This section searches 13 crystals of space group P-62m for a maximum zone-centre phonon frequency without LO shift of 420 cm⁻¹, with a tolerance of 7 cm⁻¹. The maximum zone-centre phonon frequency without LO shift is calculated for each candidate in turn, with PET-OMat-S in UPET 0.3.1. The table below lists the bulk modulus of every candidate, taken from earlier calculations.

```
candidate    bulk modulus (GPa)
PdIrSi                   211.14
ZrHfAl2Ni2               133.22
YAlPt                    106.30
Ba2NaLiSb2                27.57
VIrSi                    200.03
MnPdSi                   141.09
Ba2NaLiP2                 33.91
PdPtSi                   188.80
Ba2NaLiAs2                29.65
TaW2N3                   352.94
TiNiSi                   165.82
Cs3NbAl2Si3               29.57
Lu3Sc5Se                  51.61
```

The choice is guided by a trend seen in earlier results for crystals of space group P-62m: those with a higher bulk modulus mostly show a higher maximum zone-centre phonon frequency without LO shift.

The search starts with Ba2NaLiAs2, whose maximum zone-centre phonon frequency without LO shift comes out as 289 cm⁻¹. The result is below the target. The next candidate, TiNiSi, has a higher bulk modulus of 165.82 GPa and gives 420 cm⁻¹. This crystal is the one that was looked for, so the search ends after two runs.